I looked for a crystal among 10 crystals that contain indium whose shear modulus is 24.61 GPa to within 1.00 GPa, computing one at a time with MACE-MPA-0 in MACE 0.3.16.

The formation energy of every candidate is already known from previous calculations:

```
candidate,formation energy (eV/atom)
GaInBiP (P3m1),-0.01
YInO3 (R32),-2.67
Ce2InCoAg (Pmc2_1),-0.29
GaInAg2S4 (I-42m),-0.47
AlGa2In2Sb2As3 (Cm),-0.24
In2Fe3Mo3 (R-3m),0.30
YSc2InN4 (P2/m),-1.33
Zr2InSi (P6_3/mmc),-0.46
Ga2InAsP2 (P3m1),-0.32
ScInAg2O4 (P-3m1),-1.80
```

Among crystals that contain indium, those with a higher formation energy have mostly had a lower shear modulus in earlier results. That guides which candidate to try.

First up: Zr2InSi, giving 42.69 GPa.

Too high. A higher formation energy should help, so GaInBiP (-0.01 eV/atom) comes next and yields 10.79 GPa.

Joining the last two results by a straight line, the target falls at a formation energy of about -0.20 eV/atom. Next is AlGa2In2Sb2As3, at -0.24 eV/atom: 24.68 GPa.

That is the one, so no further candidates need to be checked.